Among 12 crystals of four elements, we seek one whose formation energy equals −0.487 eV/atom within 0.100 eV/atom, evaluating the candidates one after another with LDA in GPAW 26.7.0. Values of the mean nearest-neighbour distance from earlier calculations are available for all candidates and appear in the table that follows.

| candidate | mean nearest-neighbour distance (Å) |
|---|---|
| Ba2TaBiO6 (Fm-3m) | 2.21 |
| Hf2Be2AlSb (P-6m2) | 2.45 |
| ZrCo6Si4Ge2 (P3m1) | 2.35 |
| GeBi2Te3Se (Imm2) | 2.81 |
| GaInSeS (R3m) | 2.48 |
| ScTaGe2O6 (Fm-3m) | 2.12 |
| BaCaSn2O6 (P4/mmm) | 2.16 |
| AlIn3B2As6 (Cm) | 2.26 |
| RbNaPb2I6 (P4/mmm) | 3.32 |
| Ba2TiPbO6 (Fm-3m) | 2.15 |
| SnPbSeS (C2) | 2.83 |
| TiAgRhRu (F-43m) | 2.65 |

For crystals of four elements, earlier results indicate that the formation energy is mostly higher where the mean nearest-neighbour distance is larger, and the search made use of this.

For the first candidate, Ba2TiPbO6, the calculation gives −2.759 eV/atom.

With the result too low, the search moves to SnPbSeS, whose mean nearest-neighbour distance of 2.83 Å is larger, and obtains −0.513 eV/atom.

Its value matches the target of −0.487 eV/atom within the tolerance, so this crystal is the one the search was looking for.